Screening of crystals of space group P4/nbm for a chosen mean nearest-neighbour distance

Using VASP with PBEsol, mean nearest-neighbour distance is calculated candidate by candidate to find which of 10 crystals of space group P4/nbm reaches 2.64 Å within 0.04 Å.

Below, the candidates are listed with their known mean atomic mass.

| candidate | mean atomic mass (u) |
|---|---|
| Cd4Pt | 129 |
| LaGa6 | 80 |
| HfSnO4 | 60 |
| VSbO4 | 39 |
| AuBi4 | 207 |
| PtPb4 | 205 |
| ZrHfSe4 | 98 |
| ZrSiO4 | 31 |
| HfTiO4 | 48 |
| BiVO4 | 54 |

Within crystals of space group P4/nbm, previous results link a higher mean atomic mass mostly to a larger mean nearest-neighbour distance. The next candidate is chosen with this in mind. We begin with PtPb4, obtaining 2.90 Å. A lower mean atomic mass is needed, and ZrHfSe4 (98 u) is calculated next, returning 2.63 Å. This crystal is the one sought, and the search ends after two runs.